Among 12 crystals of space group P1, we look for one with a band gap of 0.9 eV ± 0.1 eV. Candidates are calculated one by one with PBE in ABINIT.

Known formation energies from earlier calculations, one per candidate:

| candidate | formation energy (eV/atom) |
|---|---|
| Si2GeSn3O12 | −1.800 |
| TaNb3P4 | −1.019 |
| Hf2TiGeO8 | −2.868 |
| Li2AsPSe4 | −0.544 |
| Y4Sc2AlInN8 | −1.341 |
| CsRbSn4Br5Cl5 | −1.244 |
| AlGaIn8As4P6 | −0.266 |
| ScAlGaBP4 | −0.405 |
| ZrTi3O8 | −3.074 |
| ZrHf3O8 | −3.457 |
| Ga4In4As3P5 | −0.291 |
| Ga5Sb2AsP2 | −0.276 |

Among crystals of space group P1, a higher formation energy has mostly gone with a smaller band gap in earlier results, and the search uses this.

We begin with Si2GeSn3O12. Its band gap comes out as 2.5 eV.

Since the value exceeds the target, we pick ScAlGaBP4, with a higher formation energy of −0.405 eV/atom. Its result is 0.9 eV.

This crystal is the one that was looked for, so the search ends after two runs.